For MgZnSe2 (P3m1), the biaxial strain in the (0001) plane is sought at which the mean nearest-neighbour distance equals 2.4929 Å to within 0.0009 Å. The runs are done with PET-OMAD-S in UPET. The available settings are limited to 0, +0.8, +1.6 and +2.4 %.

At 0 %, the first result is 2.4738 Å. So far the value was too low. The next setting, +1.6 %, lies on the side indicated by the fact that stretching a crystal usually moves its atoms apart. Its result was 2.4865 Å.

A straight line through the last two runs reaches the target at about +2.41 %. The nearest available setting, +2.4 %, gives 2.4926 Å. This meets the target of 2.4929 Å within the tolerance, and the search stops after three runs.

Below, each run appears in the order in which it was made.

\begin{tabular}{lr}
\hline
strain (\%) & mean nearest-neighbour distance (Å) \\
\hline
0 & 2.4738 \\
1.6 & 2.4865 \\
2.4 & 2.4926 \\
\hline
\end{tabular}